# Finding the biaxial strain in the (100) plane that gives SrCaCu2Se4 (P4/mmm) a chosen mean nearest-neighbour distance

The aim here is to find the biaxial strain in the (100) plane at which SrCaCu2Se4 (P4/mmm) has a mean nearest-neighbour distance of 2.634 Å, within 0.001 Å. The mean nearest-neighbour distance was calculated with PBE in GPAW. Runs could be performed only at -2.25, -1.5, -0.75 and 0 %.

Starting at 0 %, we obtain 2.643 Å.

At this point the value is too high. It is known that stretching a crystal usually moves its atoms apart. Following this, we chose −0.75 %, which gives 2.634 Å. That result lies within the tolerance, so the search stops after two runs.